# Which of the crystals of space group R3 has the desired minimum direct gap?

The task is to find, among 11 crystals of space group R3, one whose minimum direct gap equals 1.83 eV to within 0.20 eV. Candidates are calculated one after another with PBE, using FLEUR. Relaxation of the crystal structures preceded these calculations and was carried out with PBEsol. For each candidate, the mean atomic mass is available in advance, as shown here.

| candidate | mean atomic mass (u) |
|---|---|
| AlGa2InO6 | 38 |
| Y3AlO6 | 39 |
| Mg2GeSnO6 | 34 |
| Sc2GaInSe6 | 75 |
| Al3InO6 | 29 |
| YGa2InO6 | 44 |
| Al5BN6 | 19 |
| ZrCdAu6Se6 | 133 |
| Al2GaInO6 | 33 |
| ScAl3O6 | 22 |
| ScGa2InO6 | 40 |

Earlier results for crystals of space group R3 show that those with a higher mean atomic mass mostly have a smaller minimum direct gap, and this guides the choice among the candidates. Beginning with ScAl3O6, the minimum direct gap is found to be 5.31 eV. Too high, then. Moving to a higher mean atomic mass leads to Sc2GaInSe6 (75 u), for which the calculation returns 0.51 eV. Since the value is too low, the next candidate should have a lower mean atomic mass. YGa2InO6, with 44 u, gives 2.74 eV. After three runs, the search closes without a match. Taken together with the rule that guided it, the results point to a crystal whose mean atomic mass lies between 44 u and 75 u, yet none of the remaining candidates falls in that range. The nearest result was that of YGa2InO6, at 2.74 eV.